Calculations with SIESTA at the LDA level were used to find the biaxial strain in the (001) plane for which the density of SrF2 (fluorite) lies within 0.008 g/cm³ of 4.598 g/cm³. I could run the calculations only at the following settings: -2.4, -1.6, -0.8 and 0 %.

A first run at -1.6 % resulted in 4.624 g/cm³. It is known that stretching a crystal usually lowers its density. Because the current value was too high, this pointed to 0 % as the next setting, and the run there gave 4.538 g/cm³. From a straight line through the previous two runs, I estimated about -1.12 %. The nearest setting available was -0.8 %, where the value came out as 4.583 g/cm³. The search ended without a match. The target of 4.598 g/cm³ falls between the results for the neighbouring settings -1.6 % and -0.8 %, but both lie outside the tolerance. I report -0.8 % as the closest, at 4.583 g/cm³, and linear interpolation places the target near -1.09 %.